Here we look for a crystal among 11 crystals of space group I-42m with a maximum zone-centre phonon frequency without LO shift of 421.4 cm⁻¹, within 10.0 cm⁻¹, calculating the maximum zone-centre phonon frequency without LO shift with PET-OMAD-S in UPET candidate by candidate.

For each candidate, the volume per atom is known from earlier calculations:

\begin{tabular}{lr}
\hline
candidate & volume per atom (Å³) \\
\hline
RbAg2SbTe4 & 34.46 \\
Au3PS4 & 20.41 \\
Cu2HgSiSe4 & 22.01 \\
InCd2AgSe4 & 27.72 \\
Cu2HgSiTe4 & 27.51 \\
Na2CdSnTe4 & 29.66 \\
Ga4SiSn3 & 21.16 \\
CaRu4Sn6 & 20.79 \\
AlCd2AgSe4 & 26.06 \\
Cu2HgSiS4 & 18.74 \\
Ga4SbPN2 & 16.92 \\
\hline
\end{tabular}

Among crystals of space group I-42m, a larger volume per atom has mostly gone with a lower maximum zone-centre phonon frequency without LO shift in earlier results. That is a useful guide for picking the next candidate.

The search starts with InCd2AgSe4, which gives 201.2 cm⁻¹.

To bring the value up, a crystal with a smaller volume per atom is needed. Cu2HgSiS4, with a volume per atom of 18.74 Å³, gives 502.5 cm⁻¹.

Drawing a straight line through the two latest results, the target should lie near a volume per atom of 21.16 Å³. The closest remaining candidate is Ga4SiSn3 (21.16 Å³), which yields 273.1 cm⁻¹.

A linear estimate from the last two results points to a volume per atom of about 19.60 Å³. Au3PS4, at 20.41 Å³, is the nearest of those left, and its result is 427.5 cm⁻¹.

This is the crystal that was being looked for, so the search ends here.